Screening films that contain chromium by net spin moment per atom

The task is to find, among 12 films that contain chromium, a crystal with a net spin moment per atom of 0.49 μB, to within 0.05 μB. Each candidate is calculated separately with PBEsol in GPAW. The following table gives the mean nearest-neighbour distance of the candidates, taken from earlier calculations.

```
candidate	crystal structure	film	mean nearest-neighbour distance (Å)
CrB(001)	Cmcm	8.7 Å	1.9357
CrCuSe2(11-20)	R3m	3.7 Å	2.3541
NaCrS2(11-20)	P-3m1	5.3 Å	2.3572
Nb5Mn3Cr2(010)	–	11 Å, Cr at the surface	2.5212
HfTiCrN3(010)	Imm2	6.5 Å	2.0764
CrAlCo2(110)	Heusler	4.0 Å	2.2836
NaCrSe2(11-20)	R-3m	5.6 Å	2.5587
Cr3Se4(001)	C2/m	16.8 Å	2.4553
CrCo2Si(110)	Heusler	7.9 Å	2.3341
CrCdTe2(010)	R3m	4.5 Å	2.6752
CrFeTe2(10-10)	P-3m1	6.9 Å	2.5777
CrPtBiSb(10-10)	–	7 Å, Bi at the surface	2.6989
```

For films that contain chromium, earlier results link a larger mean nearest-neighbour distance to a larger net spin moment per atom in most cases. The choice of candidates follows this rule. The first candidate is Cr3Se4(001). Its net spin moment per atom comes out as 1.37 μB. The result exceeds the target. We pick a crystal with a smaller mean nearest-neighbour distance, CrB(001) at 1.9357 Å, and obtain 0.19 μB. A straight line through the last two results puts the target at a mean nearest-neighbour distance of about 2.0678 Å. Of those left, HfTiCrN3(010) comes nearest (2.0764 Å), and it gives 0.35 μB. The last two results, joined by a straight line, point to a mean nearest-neighbour distance near 2.1995 Å. Running CrAlCo2(110), whose mean nearest-neighbour distance of 2.2836 Å is the nearest among those left, gives 0.00 μB. Against expectation, CrAlCo2(110) moved the result away from the target. The mean nearest-neighbour distance alone does not decide, and the search continues. We need a higher value and therefore a larger mean nearest-neighbour distance. The next candidate, NaCrS2(11-20) (2.3572 Å), yields 0.50 μB. This crystal meets the target of 0.49 μB, and the search stops here.